### Searching crystals of space group Pm that contain nitrogen for a target band gap

Among 9 crystals of space group Pm that contain nitrogen, which one comes to a band gap of 1.061 eV, within 0.050 eV? To find out, rSCAN calculations are run in VASP, one crystal at a time.

From previous calculations, the mean nearest-neighbour distances of the candidates are:

| candidate | mean nearest-neighbour distance (Å) |
|---|---|
| ScAlGaInN4 | 1.96 |
| Al3Ga3In2N8 | 1.93 |
| ScAlGa2N4 | 1.93 |
| Al2GaInN4 | 1.92 |
| ScGaIn2N4 | 2.04 |
| ScAlIn2N4 | 2.01 |
| AlGaIn2N4 | 1.96 |
| Ga3In2Sb3N8 | 2.00 |
| YGaIn2N4 | 2.07 |

For crystals of space group Pm that contain nitrogen, earlier results suggest that mean nearest-neighbour distance and band gap move in opposite directions: a larger mean nearest-neighbour distance usually means a smaller band gap. This is how the candidates are chosen.

1. We start with ScAlIn2N4. Its band gap comes out as 1.614 eV.
2. Too high, so a larger mean nearest-neighbour distance is wanted next. ScGaIn2N4, with 2.04 Å, gives 1.352 eV.
3. A straight line through the last two results puts the target at a mean nearest-neighbour distance of about 2.07 Å. Of the crystals left, YGaIn2N4 comes nearest, at 2.07 Å, and gives 1.037 eV.

The result is within the tolerance. This is the crystal we were searching for.